Picking a crystal by its ionisation energy from films that contain arsenic

One of 10 films that contain arsenic is wanted whose ionisation energy is 5.382 eV within 0.030 eV. The ionisation energy comes from MS2 runs in GPAW 26.7.0, one crystal per run. Structures were relaxed beforehand with PBEsol.

Table: band gap of each candidate, from earlier calculations.

| candidate | crystal structure | film | band gap (eV) |
|---|---|---|---|
| InAs(110) | – | 9 Å, As at the surface | 1.06 |
| Ga3AsP2(100) | I-4m2 | 7.8 Å | 1.24 |
| K4ZnAsP(11-20) | R3m | 11.3 Å | 0.81 |
| In2SbAs(110) | – | 9 Å, Sb at the surface | 0.70 |
| In3SbAs2(11-20) | P3m1 | 6.6 Å | 0.33 |
| GaAs(110) | – | 8 Å, As at the surface | 1.16 |
| GaAlAs2(11-20) | R3m | 12.1 Å | 1.15 |
| AlGaInAs3(11-20) | P3m1 | 8.2 Å | 1.26 |
| Ga2SbAs(110) | – | 8 Å, Sb at the surface | 0.55 |
| GaIn3As2P2(010) | Cm | 6.2 Å | 0.54 |

Earlier results for films that contain arsenic show that those with a larger band gap mostly have a higher ionisation energy. This guides the choice of candidates.

We start with GaIn3As2P2(010) and obtain 5.242 eV. Below the target. Next is Ga2SbAs(110), whose band gap is larger at 0.55 eV, with a result of 4.557 eV. The result for Ga2SbAs(110) moved away from the target, against the rule of thumb, so the band gap is not all that matters. Since that is too low, InAs(110), with a larger band gap of 1.06 eV, is next. Result: 5.052 eV. Since that is too low, Ga3AsP2(100), with a larger band gap of 1.24 eV, is next. Result: 5.386 eV. The crystal fits the target 5.382 eV. The search is finished.